Finding the biaxial strain in the (111) plane that gives Si (diamond) a target volume per atom

At which biaxial strain in the (111) plane does the volume per atom of Si (diamond) reach 20.936 Å³, within 0.020 Å³? Calculations with PBE in VASP 6.6.1 answer this. Calculations are available only at the following settings: 0, +0.5, +1 and +1.5 %.

Starting at 0 %, the run gives 20.438 Å³. So far the result is too low. It is known that stretching a crystal usually gives it more volume. The search therefore continues with +1 % and obtains 20.765 Å³.

The linear estimate from the last two runs is about +1.52 %. We take +1.5 %, the nearest setting available, and obtain 20.930 Å³. This lies within the tolerance of the target, so the search ends after three runs.